For ScN (P6_3/mmc), the biaxial strain in the (0001) plane is sought at which the minimum direct gap equals 2.994 eV to within 0.004 eV. The runs were made in VASP with PBE0. The crystal structures had been relaxed with LDA before these calculations were made. Runs are possible at -1.5, -0.75, 0, +0.75 and +1.5 % and at no other settings.

A first run was made at 0 %, giving 2.952 eV. This value is too low, and from a single run the direction of the correction cannot be told, so a second run was made at −1.5 %. It gave 2.904 eV. Drawing a straight line through the last two results gives about +1.31 % for the target. At +1.5 %, the nearest setting available, 2.992 eV was found. The result lies within the tolerance of the target, and no further runs are made. In total, three runs were required.